Effect of share of S replaced by Se on the volume per atom of Cd4TeS3 (Amm2)

At what share of S replaced by Se does the volume per atom of Cd4TeS3 (Amm2) come to 31.7 Å³, within 0.1 Å³? Calculations with PBE in CP2K answer this. The runs are restricted to 0, 33.3, 66.7 and 100 %.

The first run, at 33.3 %, gives 29.8 Å³.

The value is too low, and one run does not show which way to go, so 0 % is tried next: 28.9 Å³.

The last step went the wrong way, so 100 %, on the other side, is next, giving 31.8 Å³.

This meets the target of 31.7 Å³: at 100 % the value is 31.8 Å³, after three runs.

The runs described above are listed below in the order performed.

| share replaced (%) | volume per atom (Å³) |
|---|---|
| 33.3 | 29.8 |
| 0 | 28.9 |
| 100 | 31.8 |